### Search for the pressure at which Cs2CaSnBr6 (P4/mmm) reaches a target band gap

At which pressure does the band gap of Cs2CaSnBr6 (P4/mmm) reach 1.42 eV, within 0.02 eV? Calculations with MS2 in VASP 6.6.1 answer this. All calculations used structures relaxed earlier with PBE. Calculations can be run at 0, 0.5, 1 and 2 GPa only.

Starting at 1 GPa gives 1.23 eV. Too low. With one run the direction is unknown, so a second run is made at 2 GPa: 1.06 eV. By a straight line through the last two runs, the target lies near −0.12 GPa. At 0 GPa, the nearest available setting, the result is 1.41 eV. This meets the target within the tolerance. The search ends after three runs.